### Screening crystals of four elements for a chosen band gap

Our goal is to find, among 8 crystals of four elements, a crystal with a band gap of 2.168 eV, to within 0.100 eV. The band gap is calculated with MS2 in VASP, one candidate at a time.

We start from what earlier calculations tell us about the formation energy of each candidate:

| candidate | formation energy (eV/atom) |
|---|---|
| Ba2TiSnO6 (Fm-3m) | −2.9094 |
| CaSn2PbO6 (P4/mmm) | −1.9481 |
| BaSrHf2O6 (P4/mmm) | −3.5581 |
| AlCuAgPt (F-43m) | −0.3106 |
| K3NaTe2O6 (P-3) | −1.6152 |
| Cs2Y2S3O (Pm) | −2.1649 |
| Ti2NbMoSi4 (Pmm2) | −0.3156 |
| Al2Ga2PN3 (Pmm2) | −0.7539 |

Among crystals of four elements, earlier results show that a higher formation energy mostly comes with a smaller band gap. This guides which candidate we try next.

1. We start with Ti2NbMoSi4, and its band gap comes out as 0.000 eV.
2. With the value below the target, CaSn2PbO6 is tried next for its lower formation energy of −1.9481 eV/atom. The result is 2.154 eV.

This result is close enough to 2.168 eV, which makes it the crystal we were after.